# Which pressure gives HgRuP2 (R3m) the wanted volume per atom

We search for the pressure that brings the volume per atom of HgRuP2 (R3m) to 20.33 Å³, allowing 0.07 Å³, using SevenNet-l3i5 in SevenNet. The setting can take the values 0, 1.5, 3 and 6 GPa, and runs at intermediate settings are not possible.

A first run at 0 GPa yields 20.84 Å³. Setting 3 GPa is tried next and gives 19.98 Å³. The choice follows from the last result being too high, since pressure lowers the volume per atom. From the last two runs, a linear estimate gives 1.8 GPa. At 1.5 GPa, the closest available setting, the result is 20.37 Å³. With this, the target is met and the search is complete.